Finding the biaxial strain in the (0001) plane at which GaInCu2O4 (P-3m1) reaches a set minimum direct gap

For GaInCu2O4 (P-3m1) I look for the biaxial strain in the (0001) plane that brings the minimum direct gap to 3.588 eV, give or take 0.010 eV, using PBE0 in VASP. The geometries come from an earlier relaxation with PBE. Runs are possible at -2.4, -1.2, 0, +1.2 and +2.4 % only, so I have to work with those points.

First run at 0 %: 3.546 eV. Too low. With a single run I cannot tell the direction, so I make a second run at +1.2 %, which gives 3.487 eV. The linear estimate from the last two runs is about -0.9 %. Nearest setting available: -1.2 %. Result: 3.590 eV. This is close enough to 3.588 eV, and the search ends.